This page tracks a search among 15 crystals that contain germanium. The goal is a density of 5.62 g/cm³, give or take 0.10 g/cm³. Candidates are calculated one by one with PBE in VASP.

For all candidates, the mean atomic mass is known in advance:

```
candidate         structure  mean atomic mass (u)
SiGe2N               P6/mmm                  46.8
Si3Ge                 Fm-3m                  39.2
Ge3I                   Amm2                  86.2
MgGe3N                  R3m                  51.2
In2Ge                P6/mmm                 100.8
Ge3Te2S                R-3m                  84.2
RuMoGe3    cubic perovskite                  83.0
SiGe3                 P-4m2                  61.5
In2Ge2O3               Immm                  60.4
Ge3Se2                 R-3c                  75.2
Si7Ge                  R-3m                  33.7
Zr2TaGe2             P6/mmm                 101.7
GeSn2Se3               R-3m                  91.2
Ge5SnSe6              P-3m1                  79.6
Pt3Ge2                P-4m2                 146.1
```

Among crystals that contain germanium, a higher mean atomic mass mostly goes with a higher density. This comes from earlier results. It helps us pick the next candidate. First up is MgGe3N, with a density of 4.17 g/cm³. This is too low. So we pick a crystal with a higher mean atomic mass: SiGe3, at 61.5 u. It gives 4.47 g/cm³. A straight line through the last two points hits the target near a mean atomic mass of 101.0 u. The best remaining match is In2Ge, at 100.8 u. Its result is 6.71 g/cm³. A linear estimate from the last two points suggests a mean atomic mass near 81.7 u. The closest remaining crystal is RuMoGe3, at 83.0 u. The result is 6.71 g/cm³. Since the value is too high, we look for a lower mean atomic mass. Ge3Se2 has 75.2 u. It gives 4.28 g/cm³. A straight line through the last two results puts the target at a mean atomic mass of about 79.5 u. Of the remaining candidates, Ge5SnSe6 comes nearest (79.6 u). It gives 5.62 g/cm³. This crystal matches the target within the tolerance. The search is done.